**Finding the strain along [100] under uniaxial stress that gives AlGaSbAs (Pmm2) a chosen mean nearest-neighbour distance**

We want to know at which strain along [100] under uniaxial stress the mean nearest-neighbour distance of AlGaSbAs (Pmm2) reaches 2.514 Å, within 0.001 Å. We answer this with PBEsol calculations in GPAW. Runs are available at -2.25, -1.5, -0.75 and 0 % and at no other settings.

Starting at 0 %, we get a result of 2.528 Å.

The value obtained so far is too high. Since stretching a crystal usually moves its atoms apart, the next run uses -1.5 %, which gives 2.519 Å.

A straight line through the last two runs reaches the target at about -2.33 %. The nearest available setting is -2.25 %, which gives 2.514 Å.

This is within the tolerance, so the search is complete.

Below is a summary of all runs described in this section, in the order in which they were carried out.

| strain (%) | mean nearest-neighbour distance (Å) |
|---|---|
| 0 | 2.528 |
| -1.5 | 2.519 |
| -2.25 | 2.514 |